### Finding a chosen volume per atom in one of the crystals that contain lead

Candidates: 16 crystals that contain lead. Wanted: a volume per atom of 20.5 Å³, tolerance 0.8 Å³. The volume per atom is computed candidate by candidate with r2SCAN in VASP. Candidates and their known mean atomic mass:

```
candidate,structure,mean atomic mass (u)
Si3Ge5Pb2,Imm2,86
Ca2TiPbO6,Amm2,43
ZrAl2PbO6,P4/mmm,45
BeCdSnPbAs4,I-4,93
KTlPb2I6,Amm2,142
BaNb2PbO6,P4/mmm,63
WPb2,P6_222,199
MgPbSeS,P4/mmm,86
Ba2SrPbO,P4/mmm,117
ZnHg2PbS4,R3m,100
Rb2PbCl6,Fm-3m,66
Sr2HfPbO6,Fm-3m,66
SiPb3O8,Immm,65
Ba3Ge2Pb7,C2/m,167
Sc3PbB,Pm-3m,71
PbSeS,Ima2,106
```

Guide for this search: among crystals that contain lead, those with a higher mean atomic mass mostly have a larger volume per atom. This comes from earlier results.

KTlPb2I6 is calculated first. It gives 42.6 Å³. Too high. So the next pick has a lower mean atomic mass. Ca2TiPbO6, with 43 u, gives 13.7 Å³. The value is too low, so the search moves to a higher mean atomic mass. Sc3PbB has 71 u, and its result is 20.5 Å³. This is the crystal that was looked for. The search ends here.